**Matching a target density across crystals that contain copper**

We search 14 crystals that contain copper for a density of 9.89 g/cm³ within 0.30 g/cm³, calculating each candidate separately with r2SCAN in VASP. The following table gives the known mean atomic mass for all candidates.

```
candidate             structure  mean atomic mass (u)
Ni2Cu3                     C2/m                 61.60
CuAgHgSnSe4                 I-4                100.83
AlGaCu2Te4                  I-4                 91.77
In2CuAuS4                   I-4                 77.30
GaCuRe2                  P4/mmm                126.42
VCuCl2F                    P2/m                 40.88
CuSiP2                    I-42d                 38.39
InCuSn2                   P-6m2                103.95
CuAgPdSb                  F-43m                 99.90
Ga2CuAgSe4                 Aem2                 78.34
Ba2CuTe3                    P-6                120.17
AlCu                  CsCl type                 45.26
KCuH3          cubic perovskite                 21.13
Sr4Cu4Se2SOF4              I4mm                 55.42
```

Among crystals that contain copper, a higher mean atomic mass mostly goes with a higher density, according to earlier results. The search uses this to pick candidates. The search begins with Sr4Cu4Se2SOF4, which gives 5.47 g/cm³. The result falls short of the target. We pick CuAgPdSb, with a higher mean atomic mass of 99.90 u, and obtain 9.87 g/cm³. This crystal reaches the target of 9.89 g/cm³ within the tolerance, and the search stops.